Selecting from crystals that contain nickel by formation energy

Which of 12 crystals that contain nickel has a formation energy of −0.4931 eV/atom, within 0.0300 eV/atom? The formation energy is calculated for one candidate at a time with SevenNet-l3i5 in SevenNet.

The table below lists the mean nearest-neighbour distance of each candidate, taken from earlier calculations.

| candidate | mean nearest-neighbour distance (Å) |
|---|---|
| MnNi2 (I4/mmm) | 2.43 |
| Al5Ni (I4/mcm) | 2.53 |
| Ni2WSn (Heusler) | 2.64 |
| Mn3Ni3AsP2 (P-6) | 2.29 |
| Ni4GeSn (P-6m2) | 2.44 |
| GaNiCuPt (F-43m) | 2.58 |
| NiSi (P2_13) | 2.39 |
| V2NiPt5Si8 (Pm) | 2.41 |
| NiPdPt4Ge3 (Pm) | 2.49 |
| Al3CoNiPt (P4mm) | 2.50 |
| NiIr3 (Cu3Au type) | 2.68 |
| Mn3Ni7PdPt (Pmmm) | 2.51 |

Since earlier results for crystals that contain nickel show a higher formation energy mostly where the mean nearest-neighbour distance is larger, the candidates are chosen with this in mind.

First comes Al5Ni, whose formation energy comes out as −0.2787 eV/atom. The next candidate, Ni4GeSn, has a smaller mean nearest-neighbour distance (2.44 Å), as the last result was too high. It gives −0.1958 eV/atom. Against the rule of thumb, Ni4GeSn moved the result away from the target. Clearly the mean nearest-neighbour distance is not the only factor, and the search goes on. For Mn3Ni3AsP2, chosen for its smaller mean nearest-neighbour distance of 2.29 Å after a result that was too high, the calculation gives −0.4956 eV/atom. With this crystal found, the search is complete after three runs.